I want to find the share of I replaced by F at which NaI (rock salt) has a shear modulus of 10.32 GPa, within 0.40 GPa. For this I use PBEsol in VASP 6.6.1. For this question I work with the settings 0, 25, 50, 75 and 100 % only, because those are the ones at which a run can be done.

To start, I take 50 % and get 11.43 GPa. The result lies above the target, and a second run is needed to find the direction. At 25 % it comes out at 10.09 GPa.

This is close enough to the target of 10.32 GPa, and the search ends after two runs. For exactly 10.32 GPa, interpolation between the runs gives about 29.3 %.